The task is to find the biaxial strain in the (0001) plane at which Zr3Ge3N8 (R3) has a volume per atom of 13.813 Å³, within 0.020 Å³. The runs use PBE in VASP 6.6.1. The setting must be one of 0, +0.8, +1.6 and +2.4 %, as no other runs are possible.

A first calculation at +2.4 % yields 14.082 Å³. Here the value is too high. It is known that stretching a crystal usually gives it more volume, so +0.8 % is chosen next. The run gives 13.870 Å³.

The straight line through the last two points meets the target near +0.37 %. Next, then, is 0 %, with 13.781 Å³. As the target of 13.813 Å³ sits between the results of the neighbouring settings 0 % and +0.8 % and neither is within the tolerance, no setting fits. 0 % is the closer of the two, at 13.781 Å³. Drawing a straight line between the two results, the target would be met at about +0.29 %.